# Finding the strain along [001] under uniaxial stress at which Sc2GeTe2Se2 (Imm2) reaches the wanted mean nearest-neighbour distance

Using PBE in VASP, I looked for the strain along [001] under uniaxial stress that brings the mean nearest-neighbour distance of Sc2GeTe2Se2 (Imm2) to 2.7118 Å, to within 0.0010 Å. I should say that runs are possible at -3, -2, -1 and 0 % and at nothing in between.

The first run, at 0 %, gave 2.7188 Å. Up to now the value is too high. It is known that stretching a crystal usually moves its atoms apart. Following that, the search moves on to −2 %, where the result is 2.7035 Å. A linear estimate from the last two runs gives about −0.9 %. The next run was therefore at −1 %, the nearest available setting, with a result of 2.7122 Å. This result is close enough to 2.7118 Å, so no further runs are needed. The search took three runs in total.